The aim of this search is to find the biaxial strain in the (001) plane at which the volume per atom of Ti4Nb2C3N3 (Pm) reaches 10.110 Å³, within 0.020 Å³. Each run is a PBEsol calculation in VASP 6.6.1. Only the settings -0.8, 0, +0.8 and +1.6 % can be computed.

At 0 %, the first calculation gives 10.017 Å³. So far the value is too low. It is known that stretching a crystal usually gives it more volume, and this points to +1.6 % as the next setting. The run there returns 10.223 Å³.

A linear estimate from the last two results places the target near +0.72 %. The next run is therefore at +0.8 %, the closest setting available, and it gives 10.120 Å³. This value matches 10.110 Å³ within the tolerance, which ends the search.